Calculations with PBE in CP2K were used to find the biaxial strain in the (001) plane at which the volume per atom of HfTiN2 (Pmmn) is 10.82 Å³, within 0.02 Å³. Only -1.5, -0.75, 0, +0.75 and +1.5 % can be run, and nothing in between.

At -0.75 % the result is 10.60 Å³. The value so far is too low. Since stretching a crystal usually gives it more volume, the next setting to try is 0 %, which gives 10.71 Å³. The last two runs, joined by a straight line, reach the target at roughly +0.75 %. At +0.75 %, the nearest possible setting, the result is 10.83 Å³. This meets the target within the tolerance. Total: three runs.